# Finding the biaxial strain in the (001) plane that gives HgI2 (P4_2/nmc) a chosen minimum direct gap

For HgI2 (P4_2/nmc), the minimum direct gap should reach 1.02 eV, give or take 0.01 eV. The setting varied is the biaxial strain in the (001) plane, and each run uses PBE+D3(BJ) in Quantum ESPRESSO. Runs are available only at the following settings: -2.4, -1.2, 0, +1.2 and +2.4 %.

At 0 %, the starting point, the result is 1.06 eV. That is too high. One run does not show which way to go, so a second run follows at -1.2 %. It gives 1.08 eV. A linear estimate from the last two runs points to about +2.4 %. The run is made at +2.4 %, the nearest available setting, and yields 0.98 eV. A straight line through the last two runs reaches the target at about +1.0 %. The nearest available setting is +1.2 %, which gives 1.02 eV. The result lies within the tolerance, and the search is finished.